Determination of the thickness of a film with (010) faces at which Al2GaInSb4 (Cm) attains a target ionisation energy

The question addressed was at which thickness of a film with (010) faces the ionisation energy of Al2GaInSb4 (Cm) attains 5.16 eV, within 0.01 eV. It was answered by LDA calculations performed with CP2K. Structural relaxation had been performed with r2SCAN before the calculations reported here. The accessible settings are restricted to 4.4, 6.6, 8.8 and 11 Å, and no runs are possible at any other value.

The first run, at 11 Å, gave 4.87 eV. A value below the target was obtained in the first run, which used a setting at one end of the range. The search is therefore continued on the one remaining side, with 8.8 Å. The result is 4.90 eV. The previous change proved too small. Proceeding in the same direction, a run at 6.6 Å was carried out and yielded 4.97 eV. The target was approached but not reached. The setting was therefore advanced to 4.4 Å, which gave 5.17 eV. The target of 5.16 eV is thus met within the tolerance, and the search is ended after four runs.